Choosing the biaxial strain in the (001) plane to tune the band gap of HfSiO4 (F-43m)

We searched for the biaxial strain in the (001) plane that brings the band gap of HfSiO4 (F-43m) to 5.650 eV within 0.006 eV, using PBEsol in CP2K. We can run at -2.25, -1.5, -0.75 and 0 % and at no other setting.

At -1.5 %, the starting value is 5.715 eV.

The value is too high. With only one point, the direction is unclear, so we try -0.75 %, which gives 5.755 eV.

A linear estimate from the last two runs puts the target at about -2.72 %, so we run the closest setting, -2.25 %, and get 5.654 eV.

The target, 5.650 eV, is met within tolerance, and the search ends.